Which of the crystals of space group P4/mmm that contain nickel has the wanted Drude plasma energy

Out of 9 crystals of space group P4/mmm that contain nickel, we want the one with a Drude plasma energy of 7.175 eV, within 0.060 eV. Calculations use PBEsol in GPAW and treat one candidate at a time.

The Fermi velocity of every candidate is already known from previous calculations. The values are collected here:

| candidate | mean Fermi velocity (×10⁵ m/s) |
|---|---|
| AlNiCu2 | 5.587 |
| NiRuSi2 | 4.739 |
| NiCu2Pt | 2.653 |
| InNiCu2 | 5.995 |
| CoNiGe2 | 3.785 |
| ZnNiCu2 | 6.623 |
| NiRuGe2 | 4.288 |
| AlGaNi2 | 6.965 |
| CoNiSn2 | 3.683 |

Earlier results for crystals of space group P4/mmm that contain nickel show that those with a higher Fermi velocity mostly have a higher Drude plasma energy. We use this to decide which candidate to try next.

1. For CoNiSn2, the first crystal we calculate, the Drude plasma energy is 4.701 eV.
2. The result is below target, so AlGaNi2, with a higher Fermi velocity of 6.965 ×10⁵ m/s, is next. It gives 7.169 eV.

This is the crystal that meets the target of 7.175 eV, so the search is complete.